# Search among crystals that contain selenium for a prescribed bulk modulus

Among 11 crystals that contain selenium, a crystal with a bulk modulus of 67.37 GPa, within 2.00 GPa, was sought. The bulk modulus was calculated for one candidate at a time with MACE-MPA-0 in MACE.

For each candidate, the mean nearest-neighbour distance is available from earlier calculations and is given in the following table.

| candidate | structure | mean nearest-neighbour distance (Å) |
|---|---|---|
| B2SeC | I-42d | 1.79 |
| MgCu2SiSe4 | P-3m1 | 2.35 |
| SnSe | rock salt | 3.02 |
| Ba3Te2Se | P-6m2 | 3.46 |
| MgCdSe2O8 | C2/m | 1.75 |
| Ba4Se3S | Pm-3m | 3.31 |
| Pb5SeS4 | C2/m | 3.01 |
| Mg2Zn2TeSe2S | P-42_1m | 2.49 |
| AlMo4Se8 | F-43m | 2.46 |
| Cd2TeSe | R3m | 2.75 |
| ZnNiSeS | Cm | 2.31 |

The choice of candidates relied on earlier results for crystals that contain selenium, in which the bulk modulus is mostly lower where the mean nearest-neighbour distance is larger.

The calculation for AlMo4Se8, taken first, yields 82.63 GPa.

Too high. Moving to a larger mean nearest-neighbour distance, the next candidate is Cd2TeSe (2.75 Å), which yields 36.36 GPa.

Connecting the last two results by a straight line gives a mean nearest-neighbour distance of about 2.56 Å for the target. The next candidate, Mg2Zn2TeSe2S (2.49 Å), gives 48.98 GPa.

The search was stopped after three runs. According to the results so far and the rule used to select candidates, the sought crystal should have a mean nearest-neighbour distance in the range 2.46 Å to 2.49 Å. No untried candidate lies in this range, and the closest value obtained was 82.63 GPa, for AlMo4Se8.